Which of 11 crystals of three elements has a maximum zone-centre phonon frequency without LO shift of 378.1 cm⁻¹, within 20.0 cm⁻¹? Candidates are calculated one at a time with PBE in the unnamed code.

Candidates and their known mean atomic mass:

| candidate | mean atomic mass (u) |
|---|---|
| HfTa2C3 (Immm) | 96.1 |
| Zr3GeO8 (P2/m) | 39.5 |
| Si2Ge2Sn (R3m) | 64.0 |
| CuAg5Sn2 (Pmm2) | 105.0 |
| GaIn5N6 (Cm) | 60.7 |
| Fe2NiPt (P2/m) | 91.4 |
| NiIrSi2 (Pmc2_1) | 76.8 |
| CdHgS2 (R3m) | 94.3 |
| Ti2MnIr (P4/mmm) | 85.7 |
| Zr3NbO8 (Pmm2) | 41.2 |
| NbSn3S8 (R-3m) | 58.8 |

Among crystals of three elements, earlier results show that a higher mean atomic mass mostly goes with a lower maximum zone-centre phonon frequency without LO shift. This guides the choice of candidates.

The search starts with Fe2NiPt, whose maximum zone-centre phonon frequency without LO shift comes out as 264.1 cm⁻¹. Next, with a lower mean atomic mass: Ti2MnIr (85.7 u), giving 380.2 cm⁻¹. This crystal is the one sought, and the search ends.